At which pressure does the lattice parameter c of Co2NiPdPt2 (C2/m) come to 5.3013 Å, within 0.0030 Å? We answer this with PBE calculations in VASP. Calculations are available only at 0, 1.5, 3 and 6 GPa.

The first run, at 3 GPa, gives 5.2756 Å. The value so far is too low. Since pressure usually shortens the lattice parameters, the next run used 0 GPa, which gave 5.3022 Å. This result lies within the tolerance, which ends the search after two runs.